**Finding the strain along [110] under uniaxial stress that gives GaN (zinc blende) a chosen transverse strain**

This section looks for the strain along [110] under uniaxial stress at which the transverse strain of GaN (zinc blende) comes to -0.39 % (to within 0.04 %). The calculations use PET-OMat-S+D3(BJ) in UPET. A run may be requested at -1.6, -0.8, +0.8 and +1.6 %, but not at any other setting.

We begin at -0.8 %, which gives 0.19 %. So far the result is too high. Given that a crystal that is stretched in one direction usually shrinks across it, the setting on the side indicated is +1.6 %, and it yields -0.37 %. Since this is close enough to -0.39 %, the search ends at this point.